Question: which of these 15 crystals with the rock-salt structure reaches a volume per atom of 8.443 Å³, within 0.900 Å³? We answer it with r2SCAN in VASP, one candidate per run. The mean atomic mass of each candidate is already known. It is listed below.

```json
[
  {"candidate": "NaH", "mean atomic mass (u)": 12.0},
  {"candidate": "VO", "mean atomic mass (u)": 33.5},
  {"candidate": "AgBi", "mean atomic mass (u)": 158.4},
  {"candidate": "WC", "mean atomic mass (u)": 97.9},
  {"candidate": "LaBi", "mean atomic mass (u)": 173.9},
  {"candidate": "NiS", "mean atomic mass (u)": 45.4},
  {"candidate": "LiH", "mean atomic mass (u)": 4.0},
  {"candidate": "SnTe", "mean atomic mass (u)": 123.2},
  {"candidate": "CoP", "mean atomic mass (u)": 45.0},
  {"candidate": "ScS", "mean atomic mass (u)": 38.5},
  {"candidate": "ErAs", "mean atomic mass (u)": 121.1},
  {"candidate": "KH", "mean atomic mass (u)": 20.1},
  {"candidate": "ZrO", "mean atomic mass (u)": 53.6},
  {"candidate": "TbN", "mean atomic mass (u)": 86.5},
  {"candidate": "GdN", "mean atomic mass (u)": 85.6}
]
```

Among crystals with the rock-salt structure, the volume per atom is mostly larger where the mean atomic mass is higher. This is known from earlier results. We choose candidates with it in mind.

For CoP, the first candidate, the volume per atom is 12.174 Å³. This is too high. So we pick a crystal with a lower mean atomic mass: KH, with 20.1 u. It gives 22.669 Å³. With KH, we are further from the target than before. The rule of thumb is not exact, and the mean atomic mass is not the whole story. We continue. Since that is too high, we pick LiH, whose mean atomic mass is lower at 4.0 u. Its result is 8.045 Å³. This matches the target of 8.443 Å³. The search ends here.